Calculations with PBEsol in VASP 6.6.1 were used to find the biaxial strain in the (001) plane at which Cs2AgBiBr6 (Fm-3m) has a mean nearest-neighbour distance of 3.0024 Å, within 0.0020 Å. The accessible settings are restricted to -1.2, 0, +1.2 and +2.4 %.

A first calculation at +1.2 % yielded 3.0101 Å. So far the result is too high. It is known that stretching a crystal usually moves its atoms apart. The search therefore moves to −1.2 %. There the value is 2.9759 Å. The runs at −1.2 % and +1.2 % enclose the target. The next run, at 0 %, gave 3.0020 Å. This meets the tolerance. In total, the search required three runs.